# Reaching a chosen mean nearest-neighbour distance in CrW3Mo2N6 (C2/m) by adjusting the biaxial strain in the (001) plane

This work finds, by PBE calculations with VASP 6.6.1, the biaxial strain in the (001) plane for which the mean nearest-neighbour distance of CrW3Mo2N6 (C2/m) equals 2.1239 Å to within 0.0010 Å. Runs are available at -1.2, 0, +1.2 and +2.4 % and at no intermediate values.

Starting from 0 %, the result is 2.1409 Å.

Physical reasoning sets the next step: stretching a crystal usually moves its atoms apart. As the value is too high, the search continues at -1.2 % and obtains 2.1245 Å.

Since this matches the target of 2.1239 Å within the tolerance, no further runs are needed.